We search 11 crystals that contain lutetium for one with a band gap of 4.7 eV, within 0.1 eV, computing candidates one by one with r2SCAN in the unnamed code. Below, every candidate appears with its known mean atomic mass.

| candidate | structure | mean atomic mass (u) |
|---|---|---|
| LuAgTe2 | R-3m | 135 |
| LuC | Imm2 | 93 |
| LuGaN2 | R-3m | 68 |
| LuAlN2 | R-3m | 57 |
| LuPd | CsCl type | 141 |
| LuN | rock salt | 94 |
| LuBi | rock salt | 192 |
| LuCuSe2 | R-3m | 99 |
| LuRu2Si2 | I4/mmm | 87 |
| LuBi2ClO4 | P4/mmm | 87 |
| LuAsO4 | I4_1/amd | 52 |

Earlier results for crystals that contain lutetium show that those with a higher mean atomic mass mostly have a smaller band gap. This guides the choice of candidates. First up is LuGaN2: 1.9 eV. Since the result falls short, the next pick has a lower mean atomic mass: LuAsO4 at 52 u, yielding 4.7 eV. That matches the target of 4.7 eV, and the search among crystals stops here.